# Finding a crystal with a target band gap among crystals of four elements

The question here is which of 12 crystals of four elements has a band gap of 2.693 eV, within 0.100 eV. The band gap was calculated with r2SCAN in the unnamed code, for one candidate at a time.

We list below the mean atomic mass of all candidates, which is known beforehand.

| candidate | structure | mean atomic mass (u) |
|---|---|---|
| MgInAsSe | R3m | 73.3 |
| Ba4CaZr5O15 | Cmmm | 51.4 |
| BaTi2PbO6 | Imm2 | 53.6 |
| Rb2SiI5Br | I4mm | 101.5 |
| Zn3Hg3Se2S4 | P3m1 | 90.3 |
| ZnAlInO4 | R3m | 38.7 |
| CoCuAgSn | Pmmm | 87.3 |
| LuY2ScO6 | Cm | 49.4 |
| PtIrRu3Si5 | P4mm | 83.1 |
| TiW2CN2 | Cm | 75.9 |
| LiZrNbCu | Pmm2 | 63.7 |
| Nb2Cr2CN | P4mm | 52.6 |

For crystals of four elements, earlier results indicate that the band gap is mostly smaller where the mean atomic mass is higher. The choice of candidates follows this trend.

Starting with PtIrRu3Si5, we obtain a band gap of 0.000 eV. This is below the target, so we turned to LuY2ScO6, whose mean atomic mass of 49.4 u is lower. Its result is 4.498 eV. A linear estimate from the last two results places the target near a mean atomic mass of 62.9 u. The closest remaining candidate is LiZrNbCu, at 63.7 u, which gives 0.000 eV. The linear estimate based on the last two results is a mean atomic mass of about 55.1 u. We therefore calculated BaTi2PbO6, whose mean atomic mass of 53.6 u is the closest among those left, and obtained 2.671 eV. With this result, the crystal is identified after four runs.